# Selection by minimum optical phonon frequency from crystals of space group R3m that contain silicon

This entry searches 12 crystals of space group R3m that contain silicon for a minimum optical phonon frequency of 45.1 cm⁻¹ within 4.0 cm⁻¹, calculating one candidate at a time by r2SCAN in the unnamed code. Earlier calculations give the following values of mean nearest-neighbour distance for the candidates.

| candidate | mean nearest-neighbour distance (Å) |
|---|---|
| WMoSi | 2.6736 |
| Ge2SiN4 | 1.8632 |
| Si3Ge4Pb | 2.4327 |
| SiGe | 2.3907 |
| Si7Sn | 2.3776 |
| NbSiC2 | 1.9600 |
| Si3Sn | 2.4165 |
| TiSiC2 | 1.9299 |
| Si7Pb | 2.3837 |
| ZrSiC2 | 1.9734 |
| TaSiC2 | 1.9601 |
| Si2GeSn | 2.4502 |

In earlier results for crystals of space group R3m that contain silicon, crystals with a larger mean nearest-neighbour distance mostly had a lower minimum optical phonon frequency. I rely on this when picking the next candidate.

Si7Sn comes first and gives 64.8 cm⁻¹. Since the result lies above the target, I choose a candidate with a larger mean nearest-neighbour distance. It is Si2GeSn (2.4502 Å), and the result is 76.3 cm⁻¹. With Si2GeSn the value moved the wrong way, which shows that mean nearest-neighbour distance is not the only factor. I carry on. Since the result lies above the target, I choose a candidate with a larger mean nearest-neighbour distance. It is WMoSi (2.6736 Å), and the result is 47.4 cm⁻¹. The search is complete after three runs, since this is the crystal sought.